Which pressure gives Ni3P2O8 (P2_1/c) a lattice parameter a of 5.77 Å, within 0.01 Å? Calculations with PBEsol in VASP 6.6.1 will tell us. The runs available to us cover 0, 3, 6 and 9 GPa, and nothing in between.

We start at 3 GPa and get 5.71 Å. With the value too low, and given that pressure usually shortens the lattice parameters, the next setting to try is 0 GPa. It gives 5.77 Å. That is within the tolerance, so we stop.